We're looking through 10 crystals that contain antimony for an effective hole mass of 2.314 mₑ, with a tolerance of 0.010 mₑ. The effective hole mass of each candidate is calculated with PBE in SIESTA as we go.

So we start from what earlier calculations give for the minimum direct gap of each candidate:

| candidate | structure | minimum direct gap (eV) |
|---|---|---|
| Li2NbSbO6 | R-3 | 2.66 |
| Al3GaSb3As | Cm | 0.33 |
| NbPb2SbO6 | Amm2 | 1.64 |
| BaIn2SbP | P6_3mc | 0.42 |
| Sr2Ca2Sb2O | Imm2 | 1.14 |
| MgSiSb2 | Pna2_1 | 0.83 |
| Al4SbAs3 | R3m | 0.72 |
| Al2GaSb3 | I-4m2 | 0.62 |
| Al2GaSb2As | Imm2 | 0.47 |
| ScPtSb | half-Heusler | 0.88 |

Because earlier results for crystals that contain antimony show a larger minimum direct gap mostly paired with a larger effective hole mass, the minimum direct gap guides which candidate to try.

1. The first candidate is NbPb2SbO6, and it gives 0.459 mₑ.
2. The result lies below the target. The next candidate therefore has a larger minimum direct gap, namely Li2NbSbO6 at 2.66 eV, and gives 2.314 mₑ.

This is the crystal that meets 2.314 mₑ, and we stop.